I looked for the biaxial strain in the (0001) plane at which GePbB2O6 (R-3) has an in-plane stress of -3.3 GPa, within 0.7 GPa. The runs used SevenNet-0 in SevenNet. We can only run it at -3, -1.5, +1.5 and +3 %.

At +3 %, the result was 7.0 GPa. The value so far is too high. We know that more stretching needs more tensile stress. So I tried +1.5 % next. It gives 3.4 GPa.

A straight line through the last two runs reaches the target at about -1.3 %. The nearest available setting is -1.5 %. It gave -3.3 GPa. This lies within the tolerance of the target. The search took three runs.